We look for the strain along [1-100] under uniaxial stress that brings the transverse strain of SiTe2 (CdI2 type) to -0.8 %, with a tolerance of 0.1 %, using r2SCAN+D4 calculations in VASP. The runs are restricted to -2.4, -1.2, +1.2 and +2.4 %, and no other settings can be used.

At +1.2 %, the first calculation gives -0.4 %. The current value is too high, and a crystal that is stretched in one direction usually shrinks across it. This points towards +2.4 %, where the result is -0.8 %. As this falls within the tolerance, we stop the search, having made two runs in total.